The target is a uniaxial stress of 1.026 GPa for CdS (zinc blende), with a tolerance of 0.100 GPa, and the setting to be varied is the strain along [110] under uniaxial stress. The calculations are done with PBEsol in Quantum ESPRESSO 7.5. It should be kept in mind that the runs are restricted to the settings -2, -1, +1 and +2 %.

The initial run is made at −1 % and gives −0.504 GPa.

So far the value is too low. Since more stretching needs more tensile stress, the next setting should lie on the side that corrects this, and +2 % was chosen. It gave 0.982 GPa.

This is close enough to the target to end the search, which took two runs in total.